The task was to set the strain along [111] under uniaxial stress so that WO3 (ReO3 type) had a volume per atom of 13.721 Å³, within 0.010 Å³. Calculations with PET-MAD-S 1.6 in UPET 0.3.1 answered it. The answer had to come from runs at -3, -1.5, 0, +1.5 and +3 %. Those were the only settings allowed.

The first run was at -1.5 %. It gave 13.614 Å³. The current value was too low. The next step followed from the fact that stretching a crystal usually gives it more volume. We chose +1.5 %. It gave 13.723 Å³. The result was close enough to the target of 13.721 Å³. The search ended after two runs.